Search among crystals of space group Imm2 for a crystal with a prescribed mean nearest-neighbour distance

It was to be determined which of 8 crystals of space group Imm2 has a mean nearest-neighbour distance of 2.18 Å within 0.02 Å. Candidates were calculated one after the other using the unnamed plane-wave code at the PBEsol level. The table below gives the previously known mean atomic mass of each candidate.

```
candidate    mean atomic mass (u)
ZnCdHgTe3                  126.86
Si5Ge2Sn2C                  53.51
Sc2GeTe3Se                  89.19
TaNbAsP                     94.94
GeSn2Pb2                   144.89
AlIn2Sb2As                  95.84
Si2Ge3Pb                    80.21
Hf2Ti2NbC4N                 60.77
```

In earlier results for crystals of space group Imm2, candidates with a higher mean atomic mass mostly showed a larger mean nearest-neighbour distance as well. The search is directed accordingly.

For ZnCdHgTe3, calculated first, the result was 2.73 Å. Since the last result was too high, a candidate with a lower mean atomic mass was taken. For Hf2Ti2NbC4N (60.77 u), 2.19 Å was obtained. This crystal is therefore the one that was sought, and the search is ended.